The search covers 10 films that contain zirconium and looks for a surface energy of 2.9 J/m², allowing 0.1 J/m². Candidates are calculated singly with LDA, using SIESTA.

As a starting point, the workflow draws on earlier calculations of the mean nearest-neighbour distance, listed here for every candidate.

```
candidate          crystal structure    film  mean nearest-neighbour distance (Å)
Zr2AuIrSn2(11-20)                R3m   4.5 Å                                 2.62
ZrNiSi2(010)                  Pmn2_1  17.2 Å                                 2.41
ZrHfO4(010)                       Pc   5.0 Å                                 1.99
ZrTiSi2(110)                  Pmn2_1   9.7 Å                                 2.49
ZrHf3O8(010)                    Cmmm   6.9 Å                                 1.97
ZrAg(001)                     P4/nmm   6.5 Å                                 2.84
Zr3CN2(010)                     Immm   9.3 Å                                 2.20
SrZrO2(11-20)                    R3m   3.6 Å                                 2.13
ZrIr3(111)                Cu3Au type   4.6 Å                                 2.64
ZrTiO4(001)                   I4_1/a   7.8 Å                                 1.87
```

In earlier results for films that contain zirconium, crystals whose mean nearest-neighbour distance is larger mostly have a surface energy that is higher, which serves as a guide for the selection. Beginning with ZrTiSi2(110), the workflow obtains a surface energy of 2.3 J/m². This is too low, so the next candidate should have a larger mean nearest-neighbour distance. The choice is ZrAg(001), whose mean nearest-neighbour distance is 2.84 Å, and it gives 2.9 J/m². The result matches the target of 2.9 J/m² within the tolerance, so the search stops with this crystal.